From a set of 11 sheets that contain gallium, a crystal with an in-plane Young's modulus of 54 N/m, within 1 N/m, is to be found by successive PBE calculations with GPAW 26.7.0.

For each candidate, the mean nearest-neighbour distance obtained in earlier calculations is summarised in the table below.

```
candidate    mean nearest-neighbour distance (Å)
GaGeTe                                    2.5504
Ga6TeSe3S2                                2.4628
Ga6TeSe2S3                                2.4576
Al3Ga2InTe6                               2.6338
GaInSe3                                   2.5267
Ga6Te2SeS3                                2.4780
Ga2TeS                                    2.4606
GaInS3                                    2.3894
GaInTe3                                   2.7420
Ga6Te2Se3S                                2.4861
AlGaTe2                                   2.6074
```

For sheets that contain gallium, it is known from earlier results that the in-plane Young's modulus is mostly lower where the mean nearest-neighbour distance is larger. This relation is applied when candidates are chosen.

The search begins with GaInSe3, for which an in-plane Young's modulus of 66 N/m is calculated. The value exceeds the target, so a candidate with a larger mean nearest-neighbour distance is chosen. For AlGaTe2 (2.6074 Å), 55 N/m is obtained. This result is within the tolerance, so this crystal was identified as the one sought.